### Finding the biaxial strain in the (0001) plane at which SiGe6Sn3 (R3m) reaches a given mean nearest-neighbour distance

Here it is shown how the biaxial strain in the (0001) plane can be found at which the mean nearest-neighbour distance of SiGe6Sn3 (R3m) equals 2.5217 Å to within 0.0008 Å. Each run is a calculation with MACE-MPA-0 in MACE 0.3.16. For this question, the settings at which runs can be carried out are -1, -0.5, 0, +0.5 and +1 %, and no others.

The search is started at +1 %, where 2.5386 Å is obtained. A value that is too high has been obtained. As stretching a crystal usually moves its atoms apart, the next run is made at 0 %. This run yields 2.5298 Å. A straight line through the last two runs reaches the target at about -0.92 %. The nearest setting available is -1 %, where 2.5217 Å is obtained. This is within the tolerance, so the search is complete.